Setting the strain along [100] under uniaxial stress to hit a target volume per atom for GaInSbP (Pm)

The question was which strain along [100] under uniaxial stress brings the volume per atom of GaInSbP (Pm) to 26.58 Å³, give or take 0.01 Å³. I answered it with PET-OMAD-S runs in UPET. The calculations can only be done at -2.25, -1.5, -0.75 and 0 %, so those are the values to pick from.

I started at -1.5 %. That gave 26.63 Å³.

The value so far is too high. We know that stretching a crystal usually gives it more volume. So I tried -2.25 % next. It gives 26.58 Å³. This lies within the tolerance of the target. The search took two runs.